**A crystal with a set mean nearest-neighbour distance, sought among crystals that contain nitrogen**

A search is made among 11 crystals that contain nitrogen for a mean nearest-neighbour distance of 2.0584 Å, within 0.0100 Å. One candidate at a time is calculated, with SCAN in VASP. The candidates, with their known mean atomic mass:

```
candidate           mean atomic mass (u)
Al3GaIn4N8 (Cm)                     45.1
AlGaAsN (Pmm2)                      46.4
ZrTiCN (R3m)                        41.3
ScBN2 (P4/mmm)                      20.9
GaAl3N4 (R-3m)                      25.8
ScAl2InN4 (P4/mmm)                  33.7
TiV2N (P4/nmm)                      40.9
Hf4C3N (Pm-3m)                      95.5
Al2AsN (P-4m2)                      35.7
Sr6BiSbN2 (Fm-3m)                   88.4
YInN2 (R-3m)                        57.9
```

Earlier results for crystals that contain nitrogen show that those with a higher mean atomic mass mostly have a larger mean nearest-neighbour distance. This was used to guide the choice.

ZrTiCN is calculated first. Its mean nearest-neighbour distance comes out as 2.2102 Å.

Above target, so the next candidate has a lower mean atomic mass: GaAl3N4 at 25.8 u, giving 2.0302 Å.

Linear estimate: a mean atomic mass of about 28.2 u. Nearest remaining candidate: ScAl2InN4, at 33.7 u. Result: 2.1489 Å.

No crystal was found after three runs. A mean atomic mass between 25.8 u and 33.7 u is indicated by the results and by the rule that guided the search. No untried candidate lies in this interval. The nearest value obtained was 2.0302 Å, for GaAl3N4.